The goal is the strain along [0001] under uniaxial stress at which ZrCu2P2 (P-3m1) has a density of 6.22 g/cm³, to within 0.01 g/cm³. Each run uses PBEsol in VASP 6.6.1. Runs are possible only at -2.4, -1.2, 0, +1.2 and +2.4 %.

At 0 %, the result is 6.19 g/cm³. Current value: too low. Because stretching a crystal usually lowers its density, we move to -1.2 %. Result: 6.22 g/cm³. The target is 6.22 g/cm³, and this result lies within the tolerance. We stop here.